Finding a crystal with a chosen electron affinity among films that contain oxygen

Aim: a crystal among 11 films that contain oxygen with an electron affinity of 4.6 eV, within 0.1 eV. Method: LDA in the unnamed plane-wave code, one candidate at a time.

Known values of the mean nearest-neighbour distance, from earlier calculations, for each candidate:

```
candidate      crystal structure    film  mean nearest-neighbour distance (Å)
TiO2(001)                   C2/m  12.4 Å                               1.8357
LiNbO2(11-20)           P6_3/mmc   7.2 Å                               1.9602
CaMoO4(001)               I4_1/a  11.1 Å                               1.8598
HfO2(100)               P4_2/nmc   8.9 Å                               2.0339
LuTaO4(010)                   Pc   5.0 Å                               1.9353
ZrTi3O8(010)                Cmmm   9.8 Å                               1.8928
MgV2O6(110)                 C2/m   9.6 Å                               1.7282
GaCuO2(10-10)           P6_3/mmc   7.6 Å                               1.8403
Bi2SeO2(100)              I4/mmm   7.7 Å                               2.2940
ScInO3(0001)                 R-3  14.2 Å                               2.0406
SiGeN2O(100)                P2_1   9.5 Å                               1.6694
```

I guide the choice by a trend seen in earlier results for films that contain oxygen: those with a larger mean nearest-neighbour distance mostly have a smaller electron affinity. My first calculation is for ScInO3(0001). It gives 3.5 eV. The last value is too low. I continue with CaMoO4(001), whose mean nearest-neighbour distance of 1.8598 Å is smaller, and get 4.3 eV. A straight line through the last two results puts the target at a mean nearest-neighbour distance of about 1.7920 Å. Among the remaining candidates, TiO2(001) comes nearest (1.8357 Å). It gives 4.7 eV. That matches the target of 4.6 eV within the tolerance, and I stop after three runs.